Calculations with PBEsol in the unnamed plane-wave code were used to find, among 14 crystals of space group C2, one whose minimum direct gap is 3.27 eV, within 0.20 eV. One candidate was calculated at a time. Earlier calculations have already provided the volume per atom of every candidate. These values are listed here:

```
candidate,volume per atom (Å³)
LuYSi2O7,12.71
YScTa2O8,11.47
LuInSi2O7,12.26
In2Ag2SeS3,24.63
Na2Al2SeS3,23.08
Si2GeSnO8,15.35
Mg2Ge2Sb3P,28.45
AlGaCu2Se2S2,19.69
Al2Ag2TeSe3,25.42
AlPSe2S2,23.78
GaPSe2S2,23.77
LuScSi2O7,11.93
InPSe2S2,25.60
Li4GeCO6,9.77
```

Among crystals of space group C2, earlier results indicate that the minimum direct gap is mostly smaller where the volume per atom is larger. This served as a guide in the search. For LuYSi2O7, the first candidate, the minimum direct gap came out as 4.73 eV. To bring the result down, Si2GeSnO8 was taken next, as its volume per atom of 15.35 Å³ is larger. It gave 3.40 eV. This agrees with the target of 3.27 eV within the tolerance, and the search was concluded with this crystal. In total, two runs were made.